Among 14 crystals of three elements, one with a band gap of 3.999 eV is wanted. Results within 0.100 eV count as a match. The band gap comes from r2SCAN calculations in GPAW 26.7.0, done for one candidate after another. The mean atomic mass does not need to be calculated. The table lists it for every candidate.

```
candidate              mean atomic mass (u)
Au3AsS3 (R3m)                        108.86
TaInO4 (Cmc2_1)                       59.96
AlInO3 (R-3)                          37.96
In2AuSb (F-43m)                      137.09
Co2PtSi6 (I4/mmm)                     53.50
NbCoSi (half-Heusler)                 59.97
GaPt6Bi (P4/mmm)                     181.15
V2Zn2O7 (C2/m)                        31.33
CdPbSe2 (R-3m)                       119.39
Ge3Bi2O9 (P6_3/m)                     55.70
Zr2SnC (P6_3/mmc)                     78.29
Ga2HgS4 (I-42m)                       66.90
Bi2Cl5F (I4/mmm)                      76.78
AlB5N6 (P3m1)                         13.76
```

The choice of candidate follows earlier results. For crystals of three elements, the band gap mostly falls as the mean atomic mass rises. The first candidate is CdPbSe2. Its band gap comes out as 0.704 eV. The result falls short of the target. The next crystal needs a lower mean atomic mass. AlB5N6 fits this with 13.76 u. Its result is 4.059 eV. The target of 3.999 eV is met within the tolerance. The search over crystals took two runs.